Locating a crystal with a given maximum gap near the Fermi level among antimony-doped crystals

Using PBE in GPAW, we calculate the maximum gap near the Fermi level of 12 antimony-doped crystals one at a time until one comes to 3.120 eV, within 0.100 eV.

For reference, the table below lists the change in volume per atom of every candidate, taken from earlier calculations.

```
candidate  crystal structure                      defect  change in volume (%)
CdSO4                 Pmn2_1  Sb-doped, cell of 24 atoms                   6.0
MnSe                    R-3m  Sb-doped, cell of 28 atoms                   2.1
CdF2                fluorite  Sb-doped, cell of 24 atoms                   3.5
KNaLi2Se2               P4mm  Sb-doped, cell of 24 atoms                   4.1
SiGeO4                   I-4  Sb-doped, cell of 30 atoms                   5.4
Ge3N4                 P6_3/m  Sb-doped, cell of 28 atoms                   3.4
Si3Ge2                  R-3m  Sb-doped, cell of 30 atoms                   1.7
CdSnF6                   R-3  Sb-doped, cell of 32 atoms                   2.2
SiGeSnN4                  Cm  Sb-doped, cell of 28 atoms                   0.9
Si4GeC5                 P3m1  Sb-doped, cell of 40 atoms                   1.5
MgPb2SeS2               Immm  Sb-doped, cell of 30 atoms                   1.4
GeC                   P6_3mc  Sb-doped, cell of 36 atoms                   1.8
```

Earlier results for antimony-doped crystals show that those with a larger change in volume per atom mostly have a larger maximum gap near the Fermi level. This guides the choice of the next candidate.

Our first choice is Sb-doped KNaLi2Se2. Its maximum gap near the Fermi level is 1.093 eV. Too low. The next candidate, Sb-doped CdSO4, has a larger change in volume per atom (6.0 %) and gives 3.115 eV. This result is within the tolerance of the target value, so the search stops, having needed two runs.